Locating the biaxial strain in the (001) plane at which ZnTe (zinc blende) reaches a set mean nearest-neighbour distance

The aim is to find the biaxial strain in the (001) plane at which ZnTe (zinc blende) has a mean nearest-neighbour distance of 2.6954 Å, to within 0.0020 Å. Calculations use PBE in VASP. The setting can take the values 0, +1.2, +2.4 and +3.6 %, and runs at intermediate settings are not possible.

The search begins at 0 %, which gives 2.6760 Å. The value so far is too low. Since stretching a crystal usually moves its atoms apart, the next run moves to +2.4 %. It gives 2.6965 Å. This is within the tolerance, so the search stops here. An interpolation between the runs puts the exact value of 2.6954 Å at about +2.27 %.